# Target band gap: a search over crystals of space group C2/m

Target: a band gap of 1.321 eV, within 0.200 eV. Candidates: 13 crystals of space group C2/m. Each is calculated with TPSS in VASP, one at a time. Earlier calculations provide the formation energy for all candidates. They are listed here.

```
candidate     formation energy (eV/atom)
TiRuSb2O6                        -1.3849
TiRuBi2O6                        -1.4806
Al3InO6                          -2.6436
In2Si2O7                         -2.3215
Zn2GeSn2O8                       -1.6101
GaInO3                           -1.6919
Mg2GeSn2O8                       -2.0137
Y2Si2O7                          -3.3259
Y4HfTi2SnO14                     -3.2832
Ga2Si2O7                         -2.3842
Y4Hf2TiSnO14                     -3.3380
Cd2GeSn2O8                       -1.4563
AlGaO3                           -2.5005
```

Among crystals of space group C2/m, earlier results link a higher formation energy to a smaller band gap in most cases. We use this to choose.

The search begins with Ga2Si2O7. The calculated band gap is 3.760 eV. Too high. Next is TiRuSb2O6, whose formation energy is higher at -1.3849 eV/atom. The result is 0.000 eV. Linear estimate: a formation energy of about -1.7360 eV/atom. Nearest candidate left: GaInO3, with -1.6919 eV/atom. Result: 1.424 eV. This meets the target of 1.321 eV. The search ends here.